The question here is at which pressure the mean nearest-neighbour distance of LaAlO3 (R-3c) reaches 2.0042 Å, within 0.0020 Å. We answer it with PET-OMAD-S calculations in UPET. Calculations are possible at 0, 3, 6, 9 and 12 GPa, and at no other settings.

We start at 0 GPa and get 2.0304 Å. The result so far is too high. Since pressure usually brings the atoms closer together, the next run moves to 3 GPa, which gives 2.0215 Å. The last two results, joined by a straight line, point to about 8.8 GPa. Running at the nearest available setting, 9 GPa, gives 2.0045 Å. The result falls within the tolerance, which completes the search.